The shortest interatomic distance of MgB2 (P6/mmm) as a function of the isotropic strain

A search was made for the isotropic strain at which the shortest interatomic distance of MgB2 (P6/mmm) equals 1.86 Å to within 0.01 Å, using r2SCAN as implemented in the unnamed plane-wave code. Only the settings -5.37, -1.45, 0, +1.84 and +4.79 % can be examined, as the runs are restricted to these values.

The first calculation, at 0 %, gives 1.77 Å. Because stretching the lattice lengthens the bonds, a result that is too low points to the side of the range where +4.79 % lies, and the run at that setting gave 1.86 Å. This is close enough to the target of 1.86 Å, and the search ended after two runs.